For GaInSeS (P-6m2), the pressure is to be found at which the minimum optical phonon frequency equals 27 cm⁻¹ to within 1 cm⁻¹. The question is answered by calculations with PBE+D3(BJ), using GPAW. No settings other than 0, 2, 4 and 6 GPa were considered in the calculations.

The value obtained in the first run, at 0 GPa, is 20 cm⁻¹. The extreme setting used first gave too low a value. Consequently, only the settings on one side were left to be tried, and the run with 4 GPa followed, yielding 32 cm⁻¹. A straight line through the last two runs reaches the target at about 2.3 GPa. The nearest available setting is 2 GPa, which gives 27 cm⁻¹. This meets the target: at 2 GPa, 27 cm⁻¹ is obtained. In total, three runs were made.

The runs are summarized in the following table in the order in which they were made.

| pressure (GPa) | min. optical phonon at Γ (cm⁻¹) |
|---|---|
| 0 | 20 |
| 4 | 32 |
| 2 | 27 |